Calculations with SevenNet-l3i5, carried out in SevenNet 0.13.0, are used to find the biaxial strain in the (001) plane at which NbAlO4 (C2/m) has a maximum zone-centre phonon frequency without LO shift of 921.93 cm⁻¹, to within 1.00 cm⁻¹. At settings other than -4.5, -3, -1.5 and 0 %, no runs could be done.

At 0 %, the first calculation yields 915.91 cm⁻¹. At the outermost setting the first result falls short of the target. The remaining candidates all lie on one side of it, so -3 % follows, with the result 924.89 cm⁻¹. A linear estimate from the last two results places the target near -2.0 %. The run is made at -1.5 %, the closest available setting, and yields 919.58 cm⁻¹. The target of 921.93 cm⁻¹ falls between the results for -3 % and -1.5 %, two adjacent settings, and outside the tolerance of both. The result for -1.5 %, 919.58 cm⁻¹, is the closer. Connecting the two results by a straight line gives about -2.2 % as the point where the target is reached.